Using rev-vdW-DF2 in VASP, runs on GeSn2C3 (P3m1) are made at several values of pressure until the lattice parameter a comes to 3.0105 Å, within 0.0040 Å. No settings other than 0, 2, 4, 6 and 8 GPa could be computed in this series.

A first calculation was made at 8 GPa. It gave 2.9756 Å.

Since the value so far is too low and pressure usually shortens the lattice parameters, the search continued with 6 GPa. This run gave 2.9932 Å.

According to a linear estimate based on the last two runs, the target lies at about 4.0 GPa. The nearest possible setting is 4 GPa, and it gave 3.0126 Å.

The target is thus met within the tolerance, and the search concludes.